The question is which of 11 crystals of three elements has a maximum zone-centre phonon frequency without LO shift of 1094 cm⁻¹, within 20 cm⁻¹. The maximum zone-centre phonon frequency without LO shift is calculated with HSE06 in the unnamed code, one candidate after the other. For each candidate, the mean nearest-neighbour distance is known from earlier calculations. The table shows these values.

```
candidate         structure  mean nearest-neighbour distance (Å)
Sc3InN                Pm-3m                               2.4087
HfSiO4                F-43m                               1.6702
Y3InN                 Pm-3m                               2.5998
BaNbO3     cubic perovskite                               2.2094
SiPbO3     cubic perovskite                               2.0035
BaTiO3                  R3m                               2.0370
InNi3N                Pm-3m                               2.0733
CaTiO3               I4/mcm                               2.0372
LuWO4                  Cmmm                               1.9857
ZrSiC2                P-4m2                               2.0004
TiSiO4                F-43m                               1.6460
```

The choice follows a trend seen in earlier results for crystals of three elements. When the mean nearest-neighbour distance is larger, the maximum zone-centre phonon frequency without LO shift is mostly lower. First we calculate BaTiO3. The maximum zone-centre phonon frequency without LO shift is 563 cm⁻¹. The result is below the target. Next is TiSiO4, whose mean nearest-neighbour distance is smaller, at 1.6460 Å. It gives 1110 cm⁻¹. This is the one that was looked for. The search stops after two runs.